### Screening of crystals of space group I-4m2 for a given volume per atom

We sought the crystal among 8 crystals of space group I-4m2 whose volume per atom is 29.010 Å³, within 0.700 Å³. The volume per atom was calculated for one candidate at a time with MACE-MPA-0+D3(BJ) in MACE 0.3.16.

The candidates and their known mean atomic mass are listed below.

<table>
<tr><th>candidate</th><th>mean atomic mass (u)</th></tr>
<tr><td>ZnCd2Se3</td><td>87.85</td></tr>
<tr><td>Al2In3Sb5</td><td>100.72</td></tr>
<tr><td>In5SbAs2P2</td><td>90.77</td></tr>
<tr><td>AlGa4As5</td><td>68.05</td></tr>
<tr><td>AlGa2N3</td><td>34.74</td></tr>
<tr><td>Sn2CO2</td><td>56.29</td></tr>
<tr><td>Hg5SeS4</td><td>121.02</td></tr>
<tr><td>Si6GeC7</td><td>23.23</td></tr>
</table>

In earlier results for crystals of space group I-4m2, crystals whose mean atomic mass is higher mostly have a larger volume per atom. We rely on this trend when selecting candidates.

AlGa4As5 was calculated first and gave a volume per atom of 22.835 Å³.

To raise the result, the next candidate needed a higher mean atomic mass. ZnCd2Se3, with 87.85 u, gave 26.735 Å³.

Drawing a straight line through the last two results gives a mean atomic mass of about 99.40 u for the target. We chose Al2In3Sb5, at 100.72 u, and obtained 32.219 Å³.

A linear estimate based on the last two results points to a mean atomic mass of about 93.19 u. The next candidate was therefore In5SbAs2P2, at 90.77 u, which gave 28.638 Å³.

It is therefore the crystal that was looked for. The search required four runs.